# Tuning the volume per atom of K4AlCuF8 (C2/m) by biaxial strain in the (001) plane

At which biaxial strain in the (001) plane does the volume per atom of K4AlCuF8 (C2/m) reach 15.563 Å³, within 0.020 Å³? PBEsol calculations in GPAW 26.7.0 answer this. Calculations are available only at -3, -2, -1 and 0 %.

The first run, at −2 %, gives 15.235 Å³.

The value so far is too low. Since stretching a crystal usually gives it more volume, the next run uses 0 %, which gives 15.565 Å³.

This satisfies the tolerance. No more settings are tried.